Calculations with optB88-vdW in SIESTA are used to identify which of 11 crystals of two elements reaches a maximum zone-centre phonon frequency without LO shift of 216 cm⁻¹, within 10 cm⁻¹. The candidates are treated one at a time.

The table below gives the known mean atomic mass of every candidate.

```
candidate           mean atomic mass (u)
Ag3Sn (Cu3Au type)                   111
ZrO2 (P4_2/nmc)                       41
OsSi (CsCl type)                     109
TiPt3 (Cu3Au type)                   158
Na2Zn (I4/mcm)                        37
OsSb2 (Pnnm)                         145
TaSe2 (CdI2 type)                    113
NiMo (CsCl type)                      77
SnPb (I-4m2)                         163
SrSi2 (P4_132)                        48
CrSe2 (P-3m1)                         70
```

For crystals of two elements, earlier work suggests a general tendency: where the mean atomic mass is higher, the maximum zone-centre phonon frequency without LO shift is mostly lower. The search makes use of this.

Calculated first, Na2Zn has a maximum zone-centre phonon frequency without LO shift of 276 cm⁻¹.

With the value above the target, SrSi2 is chosen for its higher mean atomic mass of 48 u. Its result is 399 cm⁻¹.

Contrary to expectation, SrSi2 lies further from the target. The mean atomic mass alone does not decide the outcome, and the search goes on. With the value above the target, OsSi is chosen for its higher mean atomic mass of 109 u. Its result is 232 cm⁻¹.

Linear estimation gives a mean atomic mass of about 115 u for the target. Among the candidates left, TaSe2 lies nearest at 113 u, and its result is 250 cm⁻¹.

With TaSe2, the value moved in the wrong direction, a reminder that the mean atomic mass is only a rough guide. The search proceeds. Since the value is too high, the next candidate should have a higher mean atomic mass. OsSb2, with 145 u, gives 219 cm⁻¹.

This crystal fulfils the requirement, and no further candidates need to be examined.